Using SIESTA and WC, we sought the biaxial strain in the (0001) plane at which the mean nearest-neighbour distance of YB2 (P6/mmm) comes to 2.1423 Å, with a tolerance of 0.0030 Å. Runs are available only at -3.6, -2.4, -1.2 and 0 %.

First result: 2.1618 Å, at 0 %. The value so far is too high. Since stretching a crystal usually moves its atoms apart, the next setting is -2.4 %, which gives 2.1260 Å.

From a straight line through the last two runs, the estimate is -1.3 %. The run at -1.2 %, nearest to it, gives 2.1438 Å. That matches 2.1423 Å within tolerance, so the search stops here, after three runs.